Our task is to find the share of S replaced by Se at which CdS (zinc blende) has a mean nearest-neighbour distance of 2.51 Å, within 0.01 Å. We shall do this by running WC calculations in SIESTA. Only the following settings are available for the runs: 0, 25, 50, 75 and 100 %.

A first run at 50 % returns 2.55 Å. Since the result is too high and one point tells us nothing about the direction, we add a run at 25 %. This gives 2.53 Å. We moved in the right direction, but not by enough. The next run is further on, at 0 %, and gives 2.51 Å. This lies within the tolerance, so the search is finished after three runs.

To sum up, the following table gathers the runs described so far, listed in the order in which they were done.

| share replaced (%) | mean nearest-neighbour distance (Å) |
|---|---|
| 50 | 2.55 |
| 25 | 2.53 |
| 0 | 2.51 |